Using GPAW and PBE, we look for the pressure at which the calculated change in volume per atom of AlPO4 (P3_221) equals −26.1 %, allowing a deviation of 0.8 %. For this task, the runs have been set up at 5, 10, 15 and 20 GPa and at no other settings.

We begin with a run at 20 GPa, which gives −28.0 %. Run one took an extreme setting and fell short. Settings on one side are all that is left. Trying 10 GPa gives −19.0 %.

Since the results at 10 GPa and 20 GPa bracket the target, the next run is at 15 GPa, in between, and gives −24.1 %. Although the target of −26.1 % lies between the results for 15 GPa and 20 GPa, which are neighbours among the available settings, neither result is close enough to count. The best we can report is 20 GPa, giving −28.0 %. Interpolating linearly between the two results suggests that the target would be reached at about 17.6 GPa.